### Screening crystals that contain titanium for a target volume per atom

Using VASP 6.6.1 and PBEsol, the volume per atom of 11 crystals that contain titanium is calculated candidate by candidate until one reaches 9.84 Å³ within 0.20 Å³. For every candidate, the mean atomic mass is known in advance:

```
candidate,structure,mean atomic mass (u)
TiVO4,Pnc2,27
Ti3N2,R-3c,34
Ti2Zn3Rh3,Fmmm,75
Ti2Al5Ni,P2,36
TiMoC2,P4/mmm,42
ZrTi3Nb2N6,P4/mmm,42
ZrTi3Mo4Si8,C2,53
ZrTi2B6,R-3m,28
MgTi4MnO8,F-43m,28
TiNbCu3,I4mm,66
TiNbGe2,Amm2,72
```

Since earlier results for crystals that contain titanium show that a higher mean atomic mass mostly comes with a larger volume per atom, the mean atomic mass serves as a guide.

The first candidate is ZrTi3Nb2N6, whose volume per atom comes out as 10.18 Å³.

Too high, then. Next is Ti2Al5Ni, whose mean atomic mass of 36 u is lower, and it yields 15.04 Å³.

The value for Ti2Al5Ni went the wrong way, which shows that mean atomic mass alone does not decide the outcome. We go on. To bring the result down, the search picks a crystal with a lower mean atomic mass: TiVO4 (27 u). It gives 9.86 Å³.

Here we have found the crystal in question, and no further run is needed.